# Finding the strain along [001] under uniaxial stress that gives GdNiRuSi2 (I-4m2) a chosen density

Calculations with PBE in VASP are used to find the strain along [001] under uniaxial stress at which GdNiRuSi2 (I-4m2) has a density of 7.699 g/cm³. A deviation of up to 0.004 g/cm³ is accepted. Only 0, +0.75, +1.5 and +2.25 % are possible as settings for the runs.

The search starts at 0 %. The result is 7.750 g/cm³.

So far the result is too high. It is known that stretching a crystal usually lowers its density. This points to +0.75 % as the next setting, which gives 7.724 g/cm³.

Drawing a straight line through the last two results puts the target near +1.47 %. The next run is at +1.5 %, the nearest setting available, and gives 7.697 g/cm³.

This result is close enough to the target, so no further run is needed.